The question is at which pressure the lattice parameter c of CoB (Pnma) reaches 3.8875 Å, within 0.0030 Å. Calculations with PET-OMat-S in UPET 0.3.1 answer it. The permitted settings are 0, 5, 10 and 20 GPa. Runs at other settings are not possible.

A first calculation at 20 GPa yields 3.8231 Å. The value so far is too low. It is known that pressure usually shortens the lattice parameters. The next setting is chosen on the side this points to. That setting is 10 GPa. It gives 3.8535 Å.

The last two runs define a straight line. It meets the target at about −1.2 GPa. At 0 GPa, the nearest setting, the value is 3.8874 Å. This is close enough to the target. No further runs are needed.